At which biaxial strain in the (001) plane does the volume per atom of CoNiB2 (Amm2) reach 7.715 Å³, within 0.030 Å³? We answer this with PET-MAD-S 1.6 calculations in UPET. We can run the calculation only at -3, -1.5, 0, +1.5 and +3 %.

At +1.5 %, the starting point, the calculation yields 7.876 Å³.

So far the value is too high. Given that stretching a crystal usually gives it more volume, the search turns to 0 %, where the calculation yields 7.720 Å³.

This meets the target 7.715 Å³ within the tolerance and ends the search after two runs.